From 13 crystals that contain hafnium, a crystal with a Debye temperature of 369 K, within 10 K, was sought. Each candidate was calculated individually with MACE-MPA-0 in MACE. Earlier calculations had given the volume per atom of every candidate. These values are collected in the following table.

\begin{tabular}{lrr}
\hline
candidate & structure & volume per atom (Å³) \\
\hline
ZrHf3Si2C2 & Pm & 14.330 \\
HfTi2WO8 & Imm2 & 11.692 \\
Hf3CN2 & Immm & 11.854 \\
HfSnO3 & R3m & 14.898 \\
ZrHf2TiN4 & P2/m & 11.379 \\
ZrHf2Sn3N8 & P1 & 15.536 \\
HfTi2NbN4 & P4/mmm & 10.573 \\
Hf2AlCuO6 & R3 & 11.283 \\
ZrHf5N6 & P-6m2 & 11.766 \\
HfTiSi4 & F222 & 15.154 \\
HfSi4Ge3O16 & P1 & 17.340 \\
Hf4TiC5 & Immm & 12.190 \\
KLaHfO4 & P4/nmm & 16.163 \\
\hline
\end{tabular}

Earlier results for crystals that contain hafnium showed that those with a larger volume per atom mostly had a lower Debye temperature. This guided the choice of candidates. The initial candidate, Hf2AlCuO6, gave a Debye temperature of 433 K. The value was above the target. A crystal with a larger volume per atom, Hf4TiC5 at 12.190 Å³, was calculated next and yielded 599 K. Contrary to the expected trend, Hf4TiC5 gave a value further from the target, which showed that the volume per atom was not the sole factor. The search was continued. Since the value exceeded the target, the next candidate had a larger volume per atom. This was KLaHfO4 (16.163 Å³), which gave 330 K. The straight line through the previous two results reached the target at a volume per atom of about 15.587 Å³. Among those left, ZrHf2Sn3N8 was nearest, at 15.536 Å³, and its result was 237 K. The result of ZrHf2Sn3N8 did not follow the expected trend and moved away from the target. This indicated that the volume per atom did not account for everything, and the search proceeded. The next candidate, ZrHf3Si2C2, was chosen for its smaller volume per atom of 14.330 Å³, because the previous value was too low. It gave 371 K. This crystal met the requirement, and the search ended after five runs.